### Matching a required electron affinity within a set of films with (001) faces

Here is a search problem. Which of these 8 films with (001) faces has an electron affinity of 1.4 eV to within 0.2 eV? We answer it with SIESTA at the vdW-DF-cx level, one candidate after another. The atomic positions and cell shapes were taken from a relaxation with PBEsol.

Earlier calculations give the band gap for each candidate, as listed here.

\begin{tabular}{lrrr}
\hline
candidate & crystal structure & film & band gap (eV) \\
\hline
ZrTiO4(001) & P2\_1 & 10.1 Å & 2.69 \\
Al4GeO8(001) & C2/m & 15.1 Å & 1.94 \\
RhAsTe(001) & P2\_13 & 6.2 Å & 0.34 \\
Ba2ZrO4(001) & I4/mmm & 13.4 Å & 2.91 \\
RbCl(001) & rock salt & 9.8 Å & 5.33 \\
HfO2(001) & Pbca & 5.0 Å & 3.21 \\
ZrGeO4(001) & I4\_1/a & 10.5 Å & 3.82 \\
La2O3(001) & P-3m1 & 18.1 Å & 3.92 \\
\hline
\end{tabular}

For films with (001) faces, earlier results show the band gap and the electron affinity mostly moving in opposite directions, so a larger band gap suggests a smaller electron affinity. That guides our choice. The first candidate is Al4GeO8(001). Its electron affinity comes out as 4.8 eV. That's above the target. Next is RbCl(001), whose band gap is larger at 5.33 eV, and it gives 0.5 eV. Since the result is too low, La2O3(001) comes next. Its band gap of 3.92 eV is smaller. The calculation gives 1.5 eV. The result is close enough, so the search can stop here with this crystal.